### A crystal with a chosen mean nearest-neighbour distance, picked from crystals of space group P3m1 that contain carbon

Target: a mean nearest-neighbour distance of 2.27 Å, within 0.02 Å. Candidates: 16 crystals of space group P3m1 that contain carbon. Each is calculated in turn with PBE in VASP. The mean atomic mass is known for all candidates and is given here.

| candidate | mean atomic mass (u) |
|---|---|
| Ti3Al2W3C4 | 66.4 |
| Si4PbC5 | 38.0 |
| Si4GeSnC4 | 35.2 |
| Zr3TaAl2C2 | 66.6 |
| Ta2Nb4C3N3 | 67.6 |
| TaWCO | 98.2 |
| ZrTa4WC6 | 89.2 |
| ZrSi2C3 | 30.6 |
| Ti2Si3C5 | 24.0 |
| TiVC | 36.9 |
| NbCrCN | 42.7 |
| TaSiSnC | 84.9 |
| HfTa3P2C2 | 100.9 |
| TiTaNb2C2 | 73.1 |
| HfNbCN | 74.4 |
| Si3Ge2C5 | 29.0 |

Trend for crystals of space group P3m1 that contain carbon: higher mean atomic mass, mostly larger mean nearest-neighbour distance. Used to guide the search. The first candidate is ZrSi2C3. Its mean nearest-neighbour distance is 1.96 Å. The result is below the target. HfNbCN has a higher mean atomic mass (74.4 u) and is tried next. It gives 2.28 Å. This is the one that was looked for, with the target of 2.27 Å met.